Here we search 14 films with (11-20) faces that contain sulfur for one whose electron affinity comes to 4.26 eV within 0.10 eV. Calculations with HSE06@PBE in GPAW are run for one candidate at a time. Before these calculations, the structures had been relaxed with another method, r2SCAN.

Earlier calculations already give the band gap of each candidate, as listed in the following table.

```
candidate       crystal structure    film  band gap (eV)
KYS2(11-20)                  R-3m   8.1 Å          3.664
MgHg2S3(11-20)               P3m1   8.2 Å          2.221
CsLuS2(11-20)                R-3m   8.1 Å          3.437
CdZnS2(11-20)                 R3m   7.9 Å          2.988
NaYS2(11-20)                 R-3m   8.0 Å          3.580
PbS(11-20)                 P6_3mc   6.2 Å          1.770
GeSnSeS(11-20)                R3m   4.0 Å          1.691
MgCdS2(11-20)                R-3m  15.2 Å          1.838
CdS(11-20)               wurtzite   4.1 Å          3.278
MgCdSeS(11-20)               P3m1   6.3 Å          3.311
YTlS2(11-20)                 R-3m   5.9 Å          1.875
Li2S(11-20)              P6_3/mmc   9.7 Å          4.197
CsLiS(11-20)             P6_3/mmc   8.5 Å          3.000
Cd2SeS(11-20)                P3m1   8.4 Å          2.521
```

To choose among the candidates, we relied on a trend seen in earlier results for films with (11-20) faces that contain sulfur: a larger band gap mostly goes with a smaller electron affinity.

Our first choice is CdZnS2(11-20), with a calculated electron affinity of 3.79 eV. The result is below the target. Following the rule of thumb, we turn to a smaller band gap and try MgHg2S3(11-20) (2.221 eV), which gives 4.29 eV. So this is the crystal that was sought, and the search ends at this point.